The task is to find the pressure at which SrHfSnPbO6 (Pmmm) has a minimum direct gap of 3.508 eV, within 0.020 eV. Calculations with PBEsol, run in VASP, provide the answer. All geometries had first been relaxed with PBE, a different method from the one used here. The available runs cover 0, 3, 6, 9 and 12 GPa and nothing in between.

At 0 GPa, the first calculation yields 3.242 eV.
With the first run at an extreme setting already falling short, the search can move in one direction only. It continues with 6 GPa and obtains 3.425 eV.
Drawing a straight line through the last two points puts the target near 8.7 GPa. The closest setting we can use is 9 GPa, and it yields 3.494 eV.
This result falls inside the tolerance, and the search stops here.